The question addressed here is which biaxial strain in the (100) plane gives TiCu (P4/nmm) a volume per atom of 14.497 Å³, to within 0.030 Å³. Runs are carried out with GAM in VASP. It should be borne in mind that the workflow permits runs at -2.4, -1.2, 0, +1.2 and +2.4 % alone.

A first calculation at 0 % returns 14.805 Å³.

The value so far is too high. Since stretching a crystal usually gives it more volume, the next setting lies on the side this indicates, and -2.4 % gives 14.512 Å³.

That lies within tolerance of the target of 14.497 Å³, and the search stops after two runs.